Pt2Ge (P-62m): search over share of Ge replaced by Si for a target volume per atom

Calculations with PBEsol in VASP 6.6.1 were used to find the share of Ge replaced by Si that brought the volume per atom of Pt2Ge (P-62m) to 14.33 Å³, within 0.04 Å³. Settings available for the runs: 0, 33.3, 66.7 and 100 %. Nothing in between could be run.

Started at 66.7 %. Result: 14.63 Å³.

Too high. With only one point the direction was not known, so a second run followed at 33.3 %, giving 14.96 Å³.

The last two results, joined by a straight line, put the target near 97 %. The next run was at 100 %, the closest available, and gave 14.36 Å³.

That met the target within the tolerance. The search was closed after three runs.